# Searching crystals of space group C2/m for a chosen density of states near the Fermi level

The task is to pick from 13 crystals of space group C2/m the one whose density of states near the Fermi level is 0.261 states/eV per atom, to within 0.020 states/eV per atom. Each candidate in turn is calculated with optB88-vdW, using VASP. The structures were relaxed beforehand with PBEsol.

The mean atomic mass is already known for each candidate.

| candidate | mean atomic mass (u) |
|---|---|
| Ti4CN3 | 31 |
| MoAs2 | 82 |
| Na6ZnSn2 | 49 |
| Ta3W2C5 | 97 |
| WP2 | 82 |
| Li2AlNiO4 | 20 |
| In3Cu | 102 |
| TiMnSi2Pb2 | 96 |
| NbMnSi2Pb2 | 103 |
| NiPd | 83 |
| TaMnSi2Pb2 | 118 |
| HfMnSi2Pb2 | 117 |
| Ni3Sn2Sb2 | 94 |

A guide for crystals of space group C2/m: when the mean atomic mass is higher, the density of states near the Fermi level is mostly higher. Earlier results show this.

The first candidate is NiPd. Its density of states near the Fermi level comes out as 1.523 states/eV per atom.

We need to come down, so we choose Li2AlNiO4, whose mean atomic mass is lower, at 20 u. This gives 0.252 states/eV per atom.

The search succeeds with Li2AlNiO4, at 0.252 states/eV per atom, after two runs.